The strain along [001] under uniaxial stress at which the volume per atom of Ga2Au (antifluorite) attains 18.803 Å³, within 0.003 Å³, was located by means of PBEsol calculations in the unnamed code. Runs are available at -2.4, -1.2, 0, +1.2 and +2.4 % and at no other settings.

The first run was performed at 0 % and gave 18.782 Å³.

It is known that stretching a crystal usually gives it more volume. With the current value too low, the search moved to +1.2 %, where the result was 18.796 Å³.

As the shift was in the right sense but too small, the search continued to +2.4 %, where the value was 18.803 Å³.

The result is within the tolerance, and no further runs were needed. In total the search took three runs.